Goal of this workflow: a density of 5.738 g/cm³ (within 0.010 g/cm³) for SnSiO4 (Cmmm), reached by adjusting the biaxial strain in the (001) plane. Each run is a PBEsol+D3(BJ) calculation in SIESTA 5.4.2. Only the following settings are available for runs: -0.75, 0, +0.75 and +1.5 %.

We start at 0 % and get 5.829 g/cm³. We know that stretching a crystal usually lowers its density. With the current value too high, the workflow steps to +0.75 % and obtains 5.771 g/cm³. A straight line through the last two runs reaches the target at about +1.18 %. The nearest available setting is +1.5 %, which gives 5.712 g/cm³. No available setting meets the target. Neighbouring settings +0.75 % and +1.5 % bracket 5.738 g/cm³, yet both results fall outside the tolerance. Of the two, +1.5 % comes closest at 5.712 g/cm³, and linear interpolation puts the target near +1.17 %.